Using r2SCAN+D3(BJ) in the unnamed code, we look for the share of Ga replaced by In at which the volume per atom of GaN (wurtzite) equals 12.6 Å³ to within 0.3 Å³. Keep in mind that calculations are available only at 0, 12.5, 50, 75 and 100 %, so the answer has to be one of these settings.

We start at 50 % and obtain 13.2 Å³. Too high. To learn which direction helps, we make a second run at 100 % and obtain 15.4 Å³. The last step went the wrong way, so we try 12.5 %, on the other side. This gives 11.8 Å³. There is no setting that works. The target of 12.6 Å³ falls between the results of the neighbouring settings 12.5 % and 50 %, and neither result is close enough. We take 50 %, the closer of the two, which gives 13.2 Å³. Connecting the two results with a straight line, the target is reached at about 34 %.